This brief searches 13 films that contain scandium for a surface energy of 1.7 J/m² within 0.1 J/m². Candidates are calculated one by one with PET-OMat-S in UPET 0.3.1. Below is the mean nearest-neighbour distance of each candidate, taken from earlier calculations.

```
candidate         crystal structure    film  mean nearest-neighbour distance (Å)
Sc2Al(11-20)               P6_3/mmc   9.8 Å                                2.898
Sc2AlN3(010)                   C2/c   4.6 Å                                2.053
Sc2ZnAl(110)                Heusler   7.1 Å                                2.867
Sc3Ga2N5(001)                  C2/m  19.7 Å                                2.085
Sc3AlCu2(101)                P4/mmm  12.3 Å                                2.751
ScCu2PS2(100)                I4/mmm   3.7 Å                                2.287
ScSnSe2I(100)                 I-4m2   9.0 Å                                2.670
ScBC(11-20)                P6_3/mmc   7.3 Å                                1.900
ScAl2InN4(11-20)               P3m1   6.6 Å                                1.903
MgSc2N(11-20)              P6_3/mmc   6.4 Å                                2.307
ScVC2(11-20)                   R-3m   6.1 Å                                1.993
Sc2Nb2AgAu(010)                  Cm   7.6 Å                                2.759
YScAlN3(100)                   C2/m   4.8 Å                                2.028
```

For films that contain scandium, earlier data link a larger mean nearest-neighbour distance to a lower surface energy in most cases, and this steers the selection.

A first calculation, for ScSnSe2I(100), gives 0.1 J/m². As the value is below the target, ScBC(11-20) is chosen next for its smaller mean nearest-neighbour distance of 1.900 Å. It yields 2.0 J/m². A straight line through the last two results puts the target at a mean nearest-neighbour distance of about 2.022 Å. Of those left, YScAlN3(100) comes nearest (2.028 Å) and gives 2.0 J/m². Above target. Next is ScCu2PS2(100), whose mean nearest-neighbour distance is larger, at 2.287 Å. It returns 0.6 J/m². By a linear estimate, the target corresponds to a mean nearest-neighbour distance of about 2.083 Å. Of the remaining candidates, Sc3Ga2N5(001) is closest at 2.085 Å. Its result is 1.7 J/m². That matches the target of 1.7 J/m² within the tolerance, so this is the crystal looked for, found after five runs.